For Li2NbBiO6 (R-3), the pressure is sought at which the band gap comes to 3.27 eV (within 0.02 eV). Calculations with GLLB-SC in GPAW 26.7.0 were used for this. Structural relaxation was done separately with PBE, and the relaxed structures were used as input. Only a fixed set of settings can be used for the runs, namely 0, 4, 6 and 8 GPa.

Starting at 0 GPa, the result is 2.81 eV. 4 GPa was taken next, giving 3.05 eV. This follows because the first run, made at an extreme setting, was too low, so only settings on one side were left. A linear estimate from the last two runs puts the target at about 7.7 GPa. The closest setting available, 8 GPa, was used and gives 3.27 eV. With this, the tolerance is satisfied and the search was stopped.